The question here is at which biaxial strain in the (100) plane the band gap of ZrTi3O8 (C222) reaches 2.320 eV, within 0.008 eV. It is answered with PBEsol calculations in Quantum ESPRESSO. Calculations for this entry are available only at -2.4, -1.2, 0, +1.2 and +2.4 %.

At 0 %, the starting point, the calculation yields 2.262 eV. The value lies below the target. With only one point it is unclear in which direction to move, so the next run is at +2.4 %. It gives 2.315 eV. This meets the target of 2.320 eV within the tolerance, and the search is complete.